Target: a longitudinal speed of sound of 3.29 km/s, within 0.20 km/s, among 9 crystals of two elements. Each candidate is calculated separately with vdW-DF-C09 in SIESTA. Table: mean nearest-neighbour distance of the candidates, from earlier calculations.

| candidate | mean nearest-neighbour distance (Å) |
|---|---|
| TiO2 (Pa-3) | 1.98 |
| ZnO (zinc blende) | 1.97 |
| ZnO (rock salt) | 2.13 |
| SrH2 (Pnma) | 2.46 |
| WO3 (P6/mmm) | 1.91 |
| LaAu (CsCl type) | 3.19 |
| LaAg (CsCl type) | 3.22 |
| LaCu (CsCl type) | 3.08 |
| VRu3 (Cu3Au type) | 2.66 |

The selection uses a trend seen in earlier results for crystals of two elements: a larger mean nearest-neighbour distance mostly comes with a lower longitudinal speed of sound. First, LaAu is calculated, giving 3.06 km/s. This is too low, so a crystal with a smaller mean nearest-neighbour distance is next: LaCu, with a mean nearest-neighbour distance of 3.08 Å. It gives 3.14 km/s. This meets the target within the tolerance, and the search among the crystals ends here.